Search over the pressure for Si6GeSn (R3m), target minimum optical phonon frequency 59.4 cm⁻¹, tolerance 0.7 cm⁻¹. Method GFN1-xTB, program tblite. Available settings for the runs: 0, 1, 2 and 3 GPa. No other values can be run.

Initial setting 3 GPa. Result: 45.9 cm⁻¹. The starting setting was the end of the available range, and its value was too low. The search can move in one direction only. Next: 1 GPa, giving 55.1 cm⁻¹. From a linear estimate through the last two points, the target lies at about 0.1 GPa. The nearest setting available is 0 GPa, which gives 59.5 cm⁻¹. The target was 59.4 cm⁻¹, and this result is within tolerance. Done.